The question is which of 11 single layers has an ionisation energy of 6.34 eV, within 0.10 eV. The ionisation energy is calculated with PBE+D3 in VASP 6.6.1, one candidate at a time. These values rest on structures relaxed with PBE+D3(BJ).

For each candidate, the band gap is known from previous calculations:

```
candidate,band gap (eV)
Bi4Te3S3,0.5
BiSb3Te4Se2,0.7
Sb4Se3S3,0.5
CaMg2I6,3.6
GeSnSe4,0.2
Sb2Se3,0.8
CdGeI6,0.4
Mg2ZnCl6,4.8
Bi2Te3,1.1
LiInI2Br2,1.7
AlCl3,5.5
```

In earlier results for single layers, the ionisation energy was mostly higher where the band gap was larger. I took this as the guide for the search.

First candidate: CdGeI6, giving 6.05 eV. Since the value is too low, the next choice is Sb2Se3, whose band gap is larger at 0.8 eV. The result is 5.17 eV. Contrary to expectation from band gap, the result for Sb2Se3 lies further from the target. The search continues with another candidate. Since the value is too low, the next choice is CaMg2I6, whose band gap is larger at 3.6 eV. The result is 6.40 eV. This crystal is the one being sought, so the search ends after three runs.